The target is a lattice parameter a of 3.03 Å for ScTiN2 (P4/mmm), with an accepted deviation of 0.01 Å. The required pressure is found from a series of PET-OMat-S calculations in UPET 0.3.1. Only the settings 0, 5, 10 and 15 GPa are available for runs.

The search is started at 0 GPa, where 3.10 Å is found.

The value obtained so far is too high. Since pressure usually shortens the lattice parameters, the next run is made with 10 GPa, which gives 3.06 Å.

A linear estimate places the target at about 17.5 GPa. Since 15 GPa is the nearest setting available, the next run is made there, with a result of 3.04 Å.

The target is thereby met within the tolerance, so no further runs are made.